### Screening crystals of three elements for a target band gap

Among 15 crystals of three elements, we look for a band gap of 6.164 eV. Anything within 0.300 eV will do. The band gap comes from GLLB-SC calculations in GPAW, done for one candidate after another. The structures used here were not relaxed with the same method. They had been relaxed with PBEsol first.

Below is the known mean atomic mass of each candidate.

```
candidate  structure  mean atomic mass (u)
Hf5SiN8         R-3m                  73.8
PdPtI4            Pc                 134.8
GaIn2N3        P-3m1                  56.9
HfTiO4          P2_1                  48.4
SrBrF         P4/nmm                  62.2
Zn2HgS3        I-4m2                  71.3
Mg2SnF6        P-62m                  31.3
In2AsP         F-43m                  83.9
LiAsO3          R-3c                  26.0
AlHO2         Pmn2_1                  15.0
Hg2TeSe           P2                 151.9
Si2GeN4       spinel                  26.4
BeHgS2         P-4m2                  68.4
ZnCdF4          Cmmm                  42.3
Hf3Si3N8          R3                  52.3
```

We can use a trend seen in crystals of three elements. Those with a higher mean atomic mass mostly have a smaller band gap.

1. We start with In2AsP. The result is 0.683 eV.
2. Since the value is too low, a crystal with a lower mean atomic mass is chosen next. This is AlHO2, with 15.0 u, and it gives 9.616 eV.
3. A linear estimate gives a mean atomic mass of about 41.6 u. We choose ZnCdF4, whose mean atomic mass of 42.3 u is the closest remaining. The calculation gives 6.009 eV.

That is our crystal. In total we made three runs.